**Finding the pressure that gives TiNbGe2 (Cmmm) the wanted lattice parameter a**

For TiNbGe2 (Cmmm), the aim was to find the pressure at which the lattice parameter a reaches 3.5872 Å, to within 0.0030 Å. The calculations were made with PBE in VASP 6.6.1. Please keep in mind that the runs are restricted to 0, 2.5, 5, 7.5 and 10 GPa.

The first run, at 0 GPa, gave 3.6509 Å. It is known that pressure usually shortens the lattice parameters. As the value was too high, the next run used 2.5 GPa, and the result was 3.6338 Å.

The last two runs, joined by a straight line, suggest about 9.3 GPa. At 10 GPa, the nearest setting available, the result was 3.5886 Å. As this is within the tolerance, no further runs were needed. The search took three runs in total.